At what biaxial strain in the (001) plane does the minimum direct gap of YScGa4N6 (Cm) reach 2.750 eV, to within 0.040 eV? We answer this with calculations using PBE+SOC in SIESTA. The geometries come from an earlier relaxation with PBE. The runs are restricted to -2.4, -1.2, 0, +1.2 and +2.4 %, and no other settings can be used.

At -2.4 %, the first calculation gives 3.119 eV. At the extreme setting the value is too high. With no setting further out to try, the search has to continue on the opposite side, and 0 % is the next candidate. Its result is 2.734 eV. This is within the tolerance, so the search stops here. For exactly 2.750 eV, interpolation between the runs gives about -0.10 %.